Debye temperature of crystals that contain zirconium and selection of a candidate

Among 10 crystals that contain zirconium, a crystal with a Debye temperature of 207 K ± 10 K is sought. Candidates are calculated one after another using SevenNet at the SevenNet-0 level.

The table below lists the candidates together with their mean atomic mass, which is available beforehand.

| candidate | structure | mean atomic mass (u) |
|---|---|---|
| Zr6C5N | P-3m1 | 51.78 |
| Zr4HfP3C2 | R-3m | 66.03 |
| Zr3Ga2Cu4 | P-62m | 74.14 |
| Zr3HfO8 | R-3m | 48.35 |
| Zr3Ge3N8 | R3 | 43.12 |
| Zr3Hf2O10 | C2/m | 52.71 |
| Sr2ZrPbO6 | C2/m | 56.97 |
| ZrHf4Al3 | P-6m2 | 110.77 |
| Zr5HfAgAu2 | Fmm2 | 126.27 |
| Zr2SiSnO8 | I-4m2 | 38.10 |

Among crystals that contain zirconium, a higher mean atomic mass has mostly been found together with a lower Debye temperature in earlier results, and the search is guided accordingly. The search begins with Zr3HfO8, giving 546 K. To bring the value down, the search moved to a higher mean atomic mass: ZrHf4Al3, with 110.77 u, gave 201 K. This crystal reproduces 207 K within the tolerance and is therefore the one that was looked for.